The question here is which of 11 crystals of three elements has a volume per atom of 12.87 Å³, within 0.60 Å³. The volume per atom was calculated with SevenNet-l3i5 in SevenNet, for one candidate at a time.

The table below lists the mean atomic mass of each candidate, which is already known.

<table>
<tr><th>candidate</th><th>mean atomic mass (u)</th></tr>
<tr><td>SrCuO2 (P4/mmm)</td><td>46</td></tr>
<tr><td>Ba2CuSe3 (P-6)</td><td>96</td></tr>
<tr><td>MgCd7O8 (Cm)</td><td>59</td></tr>
<tr><td>Nb6InPt (P-4m2)</td><td>108</td></tr>
<tr><td>MnWB4 (P2_1/m)</td><td>47</td></tr>
<tr><td>In3As2N (P3m1)</td><td>85</td></tr>
<tr><td>TiSiO4 (P-3m1)</td><td>23</td></tr>
<tr><td>In5BN6 (Cm)</td><td>56</td></tr>
<tr><td>SiCO4 (P4/nbm)</td><td>17</td></tr>
<tr><td>GaAgO2 (P6_3/mmc)</td><td>52</td></tr>
<tr><td>Zr3VO8 (Pm-3m)</td><td>38</td></tr>
</table>

The choice is guided by earlier results for crystals of three elements: those with a higher mean atomic mass mostly also have a larger volume per atom.

The search begins with MnWB4. Its volume per atom is 8.73 Å³.

The value lies below the target. A crystal with a higher mean atomic mass is therefore next: MgCd7O8, whose mean atomic mass is 59 u. It gives 16.44 Å³.

A straight line through the last two results puts the target at a mean atomic mass of about 53 u. Of the candidates left, GaAgO2 comes nearest (52 u), and it gives 12.55 Å³.

This crystal satisfies the target of 12.87 Å³, which ends the search.